We searched for the thickness of a film with (110) faces that gave Al2CoIr (Heusler) a density of states near the Fermi level of 0.59 states/eV per atom, within 0.04 states/eV per atom. The calculations used PBEsol in the unnamed code. Runs were possible only at 4.1, 8.3, 12.4 and 16.5 Å.

We started at 12.4 Å. The result was 0.41 states/eV per atom.

That was too low. One run did not show which way to go, so we tried 8.3 Å. It gave 0.62 states/eV per atom. This was within the tolerance. The search stopped.